### Finding the right density among crystals that contain vanadium

We looked among 11 crystals that contain vanadium for one whose density came to 8.6 g/cm³, within 0.3 g/cm³, calculating one candidate after another with PBEsol in VASP 6.6.1.

Each candidate's mean atomic mass was already available and is listed below.

```
candidate	structure	mean atomic mass (u)
Zr5VN6	C2/m	49
HfV2C3	P-3m1	53
NbVIr2O8	Immm	55
La2VCoS6	P4/mmm	58
TiVSi2Ge2	F222	50
Ta2VN3	Amm2	76
HfTi2VO8	Cmmm	38
TaVN2	Amm2	65
VSiC2	P3m1	26
Sm2VZnO6	P4/mmm	51
VCo2Ir2Ge	P-6m2	104
```

The choice of candidates drew on a pattern seen earlier in crystals that contain vanadium: where the mean atomic mass was higher, the density was mostly higher as well. The calculation for HfTi2VO8, the first candidate, gave 5.9 g/cm³. The value was too low, pointing to a higher mean atomic mass. The next candidate, NbVIr2O8 with 55 u, gave 8.5 g/cm³. With that result, the search had found its crystal after two runs.